## Tuning the lattice parameter a of In2CdO4 (spinel) by varying the share of In replaced by Ga

At what share of In replaced by Ga does the lattice parameter a of In2CdO4 (spinel) reach 9.0060 Å, to within 0.0300 Å? We answer this with calculations using PBE in the unnamed code. Calculations are possible at 0, 25, 50, 75 and 100 %, but not at any setting in between.

We start at 75 %, which gives 8.8762 Å. Since the value is too low and one run cannot indicate the direction, we try 50 % next. This gives 9.0239 Å.

As this falls within the tolerance, we stop the search, having made two runs in total. Interpolated between the runs, the value of exactly 9.0060 Å lies at about 53.0 %.